### Selecting among crystals that contain oxygen by their volumes per atom

I ask which of 11 crystals that contain oxygen has a volume per atom of 13.581 Å³, within 0.100 Å³, and calculate the volume per atom one candidate at a time with SevenNet-l3i5 in SevenNet. For guidance, the table below gives the known mean atomic mass of each candidate.

```
candidate            mean atomic mass (u)
SrCaMo2O8 (I-4)                      37.3
LaAl2BiO6 (P4/nbm)                   49.8
LaGaO3 (Imma)                        51.3
BaSn2PbO6 (Amm2)                     67.8
BaSr2Hf3O9 (P4/mmm)                  66.1
SrLi2TaNbO7 (I4mm)                   40.6
MgGa3InCdO8 (R3m)                    42.0
KNaNb2O6 (R3)                        34.4
MgCu3O4 (Pm)                         34.9
InCu7O4 (P2/m)                       52.0
MgGeO3 (R32)                         29.0
```

Among crystals that contain oxygen, a higher mean atomic mass has mostly gone with a larger volume per atom in earlier results, and I rely on this to choose among the candidates.

A first calculation for BaSr2Hf3O9 yields 14.411 Å³. Since the value is too high, the next candidate should have a lower mean atomic mass. I take InCu7O4 (52.0 u), which yields 13.763 Å³. The last two results, joined by a straight line, place the target at a mean atomic mass of roughly 48.0 u. I take LaAl2BiO6, whose mean atomic mass of 49.8 u is closest, and obtain 11.070 Å³. The value lies below the target, so I select LaGaO3, with a higher mean atomic mass of 51.3 u. I find 12.168 Å³. I conclude the search after four runs without finding the wanted crystal. The search rule, together with the computed values, places the required mean atomic mass between 51.3 u and 52.0 u, and none of the candidates not yet tried lies there. Of all results, the value for InCu7O4, 13.763 Å³, came closest.